The aim is to find which of 12 films with (110) faces that contain titanium has a density of states near the Fermi level of 1.72 states/eV per atom, within 0.03 states/eV per atom. The density of states near the Fermi level is calculated for one candidate at a time, with PBEsol in GPAW.

Earlier calculations provide the mean nearest-neighbour distance of the candidates. The following table summarises them.

| candidate | crystal structure | film | mean nearest-neighbour distance (Å) |
|---|---|---|---|
| Ti2ZnAl(110) | – | 9 Å, Al at the surface | 2.70 |
| TiN(110) | rock salt | 8.9 Å | 2.04 |
| HfTiSi4(110) | F222 | 8.5 Å | 2.53 |
| Ti5Al3Cu2(110) | – | 10 Å, Cu at the surface | 2.66 |
| TiMnGa2(110) | Pmmm | 4.4 Å | 2.64 |
| TiFeSb(110) | half-Heusler | 6.2 Å | 2.44 |
| MgTi(110) | CsCl type | 7.1 Å | 2.79 |
| Ti3Fe2Ru(110) | – | 12 Å, Ru at the surface | 2.52 |
| TiNbRu2(110) | Heusler | 6.6 Å | 2.62 |
| Ti2Ta3C5(110) | – | 8 Å, Ti at the surface | 2.01 |
| TiGaNiRu(110) | P4mm | 8.7 Å | 2.50 |
| ZrTiSi4(110) | F222 | 4.3 Å | 2.46 |

Earlier results for films with (110) faces that contain titanium point to a relation between mean nearest-neighbour distance and density of states near the Fermi level. A larger mean nearest-neighbour distance mostly comes with a higher density of states near the Fermi level. The search is guided by this relation.

The first candidate is Ti2ZnAl(110). Its density of states near the Fermi level comes out as 0.97 states/eV per atom. Since the result is too low, MgTi(110) is chosen next for its larger mean nearest-neighbour distance of 2.79 Å. It yields 1.71 states/eV per atom. With this result, the target of 1.72 states/eV per atom is met within the tolerance. The crystal sought has thus been found.